# Adjusting pressure to obtain a given band gap for Ba2SrTi3O9 (Cmmm)

The aim is to find, by calculation with PW91 in SIESTA 5.4.2, the pressure for which the band gap of Ba2SrTi3O9 (Cmmm) equals 1.823 eV within 0.009 eV. Calculations are available at 0, 5, 10 and 20 GPa and at no other settings.

At 0 GPa, the starting point, the result is 1.730 eV.
Too low a value from the first run, made at the end of the available range, leaves only one direction open. The next run therefore uses 5 GPa and gives 1.782 eV.
According to a straight line through the two most recent results, the target lies at about 8.9 GPa. Since the nearest setting available is 10 GPa, the next run is made there and gives 1.827 eV.
Since this falls within the tolerance, the search is complete.